# RuS2 (Pa-3): adjusting strain along [111] under uniaxial stress to obtain a required density

The aim is to find the strain along [111] under uniaxial stress at which RuS2 (Pa-3) attains a density of 6.32 g/cm³ (tolerance 0.01 g/cm³). Calculations with PET-OMAD-S in UPET are used to answer this. Calculations are available only at the following settings: -4.5, -3, -1.5 and 0 %.

The first run, at -1.5 %, gives 6.36 g/cm³. At this stage the result is too high. It is known that stretching a crystal usually lowers its density. The search therefore moves to 0 %, where the value is 6.32 g/cm³. The value is sufficiently close to the target of 6.32 g/cm³, and the search is complete after two runs.